Goal: among 12 crystals that contain titanium, find one with a density of 4.88 g/cm³ within 0.10 g/cm³. Each candidate is calculated in turn with r2SCAN using VASP.

Listed below: the known mean atomic mass of all candidates.

```
candidate     structure  mean atomic mass (u)
ZrTiVSi6             P2                  39.8
Ti4NbW2MoSi8       Amm2                  60.8
Ti2CN                Cm                  30.4
Zr6TiGeO16           C2                  38.5
TiAg3            P4/mmm                  92.9
Ti2Nb3Mo3          Pmm2                  82.8
HfTiN2O            I4mm                  54.1
TiGe               Pnma                  60.2
Li2TiTeO6            R3                  28.5
TiVCN               R3m                  31.2
TiFeO3              R3c                  30.3
HfTi4N5            Immm                  44.0
```

For crystals that contain titanium, a higher mean atomic mass has mostly gone with a higher density in earlier results. The choice is guided by that.

For Zr6TiGeO16, the first candidate, the density is 5.78 g/cm³. Too high. Turning to a lower mean atomic mass, the next candidate is Li2TiTeO6 (28.5 u), which gives 4.82 g/cm³. With a result matching 4.88 g/cm³, this crystal is the one looked for. It took two runs.